# Target elastic constant C12 among crystals with the Heusler structure

PBE calculations in GPAW 26.7.0, one candidate at a time, seek an elastic constant C12 of 37 GPa (within 5 GPa) among 12 crystals with the Heusler structure.

The table lists the mean nearest-neighbour distance of each candidate, as obtained in earlier calculations.

```
candidate  mean nearest-neighbour distance (Å)
Li2LaSn                                   3.05
ZrCu2Ag                                   2.74
AlNi2W                                    2.56
LiMg2Ag                                   2.89
LiGa2Pt                                   2.68
Li2TlPb                                   3.05
VAlFe2                                    2.48
Al2CoPt                                   2.59
TaAlRu2                                   2.68
Ru2SiGe                                   2.59
LiIn2Ir                                   2.83
TiAlRu2                                   2.64
```

In earlier results for crystals with the Heusler structure, the elastic constant C12 is mostly lower where the mean nearest-neighbour distance is larger. Candidates are chosen accordingly.

For TiAlRu2, the first candidate, the elastic constant C12 is 150 GPa. This is too high, so a crystal with a larger mean nearest-neighbour distance comes next: Li2LaSn, with 3.05 Å. It gives 23 GPa. The result is too low, so LiMg2Ag follows, with a smaller mean nearest-neighbour distance of 2.89 Å. It yields 38 GPa. LiMg2Ag gives 38 GPa, which meets the target of 37 GPa, after three runs.